### Identifying a crystal with a given bulk modulus among crystals of space group P3m1

We sought to identify which of 11 crystals of space group P3m1 has a bulk modulus of 112.9 GPa, to within 7.0 GPa, by calculating the bulk modulus of one candidate at a time with MACE-MPA-0 in MACE. The table below gives the mean nearest-neighbour distance of every candidate as known from previous calculations.

```
candidate    mean nearest-neighbour distance (Å)
ScZrAl                                     2.873
ScGa4InN6                                  1.988
Be2CdHgS4                                  2.229
HfTa4NbC2N4                                2.228
AlGa2N3                                    1.936
GaIn2AsP2                                  2.503
AlRhRu                                     2.579
CoPb2TeSe2                                 2.782
CdCu2O3                                    2.023
AlGa4InAs6                                 2.503
Si11C                                      2.255
```

For crystals of space group P3m1, previous calculations indicate that those with a larger mean nearest-neighbour distance mostly have a lower bulk modulus, and the next candidate was chosen on this basis. The initial candidate was AlGa4InAs6, whose bulk modulus came out at 61.2 GPa. The result lies below the target. The next candidate, Be2CdHgS4, has a smaller mean nearest-neighbour distance (2.229 Å) and gave 62.0 GPa. Since the value was too low, CdCu2O3 was calculated next, its mean nearest-neighbour distance of 2.023 Å being smaller. The result was 108.8 GPa. As the value lies within the tolerance, this is the crystal sought, found after three runs.